We want to know at which shear strain ε_xy the band gap of CaS (rock salt) comes to 2.32 eV, allowing a deviation of 0.01 eV. Calculations with PBE in the unnamed plane-wave code give the answer. Calculations are available at 0, +0.29, +0.57, +0.86, +1.14, +1.43, +1.71 and +2 % and at no other settings.

A first calculation at 0 % yields 2.38 eV.

The first run was made at an extreme setting, and the result was above the target. This leaves settings on one side only. We therefore try +0.29 % next and obtain 2.37 eV.

If we draw a straight line through the last two results, it meets the target at roughly +1.74 %. We use the closest setting, +1.71 %, and obtain 2.29 eV.

A straight line through the last two runs reaches the target at about +1.18 %. The nearest available setting is +1.14 %, which gives 2.32 eV.

This is within the tolerance, so the search ends after four runs.